The aim of this part was to find the pressure at which the maximum zone-centre phonon frequency without LO shift of Li2InSn (Heusler) reached 329.81 cm⁻¹, within 3.00 cm⁻¹. To answer this, calculations were run with PET-OMAD-S in UPET 0.3.1. Calculations could be done only for the settings 0, 2, 4, 6 and 8 GPa, and no values between or beyond these were available.

The search began at 0 GPa, with a result of 294.94 cm⁻¹.

With the first result too low at the outermost setting, only one direction was left to search. I then ran 4 GPa, and it gave 331.17 cm⁻¹. The run at 4 GPa gave 331.17 cm⁻¹, which met the target of 329.81 cm⁻¹. In total, two runs were needed.